The biaxial strain in the (001) plane at which the strain normal to the plane of PbSe (rock salt) reaches 0.37 %, within 0.03 %, is sought here by calculations with PBE in VASP. The settings considered here are restricted to -1.6, -0.8, +0.8 and +1.6 %.

A first calculation at +0.8 % gives -0.17 %. It is known that a crystal that is stretched in a plane usually gets thinner across it. With the current value too low, the calculation was therefore repeated at -0.8 %, which yielded 0.17 %. A linear estimate from the last two runs places the target near -1.74 %. The closest setting available is -1.6 %, and it yields 0.35 %. The result is therefore sufficiently close to the target of 0.37 %, and no further runs were needed.